**A crystal with the wanted minimum direct gap among crystals that contain germanium**

Here is the search for a minimum direct gap of 3.1 eV, within 0.1 eV, among 13 crystals that contain germanium. Each candidate was calculated in turn with rev-vdW-DF2 in VASP. All structures had been relaxed beforehand with PBEsol.

Below is the mean atomic mass of each candidate, which was known beforehand.

```
candidate          mean atomic mass (u)
SiGeN2O (Cc)                       28.9
Si3Ge (R3m)                        39.2
HfSiGeN4 (Cm)                      47.9
ZrSiGeN4 (Cm)                      35.4
Si3Ge3N8 (P-6)                     29.6
Si13Ge (R3m)                       31.3
Si3GeO8 (Immm)                     23.7
Ge2SnN4 (R3m)                      45.7
Si7Ge (P3m1)                       33.7
SiGe (P-3m1)                       50.4
ZnGeO2 (P3m1)                      42.5
Ge2Bi2Te4Se (Cm)                  128.1
Ge4Sn2Te3Se3 (Cm)                  95.6
```

To choose, I relied on what earlier results show for crystals that contain germanium: where the mean atomic mass is higher, the minimum direct gap is mostly smaller. The first candidate was Si3GeO8, and its minimum direct gap came out as 3.9 eV. The value was above the target. Going to a higher mean atomic mass meant ZnGeO2, at 42.5 u, which gave 0.6 eV. The last two results, joined by a straight line, point to a mean atomic mass of about 28.3 u. Among those left, SiGeN2O is closest with 28.9 u. Its result was 3.8 eV. Going by a straight line through the last two results, a mean atomic mass of about 31.9 u should hit the target. That made Si13Ge, with 31.3 u, the next choice, and it gave 1.4 eV. Since the result was too low, I moved to a crystal with a lower mean atomic mass, Si3Ge3N8 (29.6 u), and got 3.1 eV. This one fits, and the search ended after five runs.